Matching a target surface energy within films with (11-20) faces

We search 10 films with (11-20) faces for a surface energy of 0.49 J/m², within 0.07 J/m², with one PBE calculation in VASP per candidate. From earlier calculations, the candidates have the following mean nearest-neighbour distances.

| candidate | crystal structure | film | mean nearest-neighbour distance (Å) |
|---|---|---|---|
| Ca2N(11-20) | R-3m | 9.0 Å | 2.2877 |
| TiNbCN(11-20) | R3m | 6.2 Å | 2.0510 |
| Al4CoRh(11-20) | R-3m | 6.1 Å | 2.4193 |
| Al3Ga2Sb5(11-20) | R3m | 8.8 Å | 2.6830 |
| TaWN2(11-20) | P-6m2 | 7.3 Å | 2.1276 |
| CsLuS2(11-20) | R-3m | 4.0 Å | 2.8291 |
| Nb2CN(11-20) | P3m1 | 8.2 Å | 2.0142 |
| GaAlP2(11-20) | P3m1 | 7.8 Å | 2.3394 |
| InAg(11-20) | P3m1 | 4.9 Å | 2.8491 |
| AlAg(11-20) | R-3m | 5.9 Å | 2.6667 |

Earlier results for films with (11-20) faces show that those with a larger mean nearest-neighbour distance mostly have a lower surface energy, which guides the choice. For the first candidate, Nb2CN(11-20), the surface energy is 1.44 J/m². The value exceeds the target, so Al4CoRh(11-20), with a larger mean nearest-neighbour distance of 2.4193 Å, comes next and gives 1.43 J/m². Since the result is too high, we turn to a larger mean nearest-neighbour distance and take CsLuS2(11-20) (2.8291 Å). It gives 0.28 J/m². Linearly, the last two results point to a mean nearest-neighbour distance of about 2.7543 Å. Among the remaining candidates, Al3Ga2Sb5(11-20) (2.6830 Å) is closest. It gives 0.49 J/m². This crystal matches the target of 0.49 J/m² within tolerance and is the one sought, found after four runs.